Among 12 crystals that contain bismuth, find one with a formation energy of -0.84 eV/atom to within 0.09 eV/atom. Each candidate needs its own MACE-MPA-0+D3(BJ) calculation in MACE 0.3.16. From earlier calculations we have the mean nearest-neighbour distance of all candidates. The table lists them.

```json
[
  {"candidate": "Cs2BiSbO4", "structure": "C2", "mean nearest-neighbour distance (Å)": 2.2918},
  {"candidate": "Ca2ScBiO6", "structure": "R-3", "mean nearest-neighbour distance (Å)": 2.1463},
  {"candidate": "ZrPbBi2O6", "structure": "R3", "mean nearest-neighbour distance (Å)": 2.2139},
  {"candidate": "ScPb2BiO6", "structure": "Imm2", "mean nearest-neighbour distance (Å)": 2.1286},
  {"candidate": "BaNaZrBiO6", "structure": "P4/nmm", "mean nearest-neighbour distance (Å)": 2.2531},
  {"candidate": "BiSb3Te5S", "structure": "R3m", "mean nearest-neighbour distance (Å)": 2.9888},
  {"candidate": "Bi2Te2S", "structure": "Cm", "mean nearest-neighbour distance (Å)": 2.8655},
  {"candidate": "Bi3SbS6", "structure": "R-3m", "mean nearest-neighbour distance (Å)": 2.7316},
  {"candidate": "CdBiS2Br", "structure": "C2/m", "mean nearest-neighbour distance (Å)": 2.6613},
  {"candidate": "Bi2SI2O", "structure": "P-4m2", "mean nearest-neighbour distance (Å)": 2.8777},
  {"candidate": "LiInBi8Te14", "structure": "P2/m", "mean nearest-neighbour distance (Å)": 3.0503},
  {"candidate": "BiSbI3Cl3", "structure": "P3", "mean nearest-neighbour distance (Å)": 2.7620}
]
```

We use a rule from earlier results for crystals that contain bismuth. A larger mean nearest-neighbour distance usually comes with a higher formation energy. This guides the choice. BaNaZrBiO6 comes first. Its formation energy is -2.39 eV/atom. This is below the target. Next comes Bi2Te2S, whose mean nearest-neighbour distance is larger: 2.8655 Å. It gives -0.24 eV/atom. The last two results, joined by a straight line, point to a mean nearest-neighbour distance of roughly 2.6946 Å. Next: CdBiS2Br (2.6613 Å), result -0.76 eV/atom. The search ends here. This crystal is the one.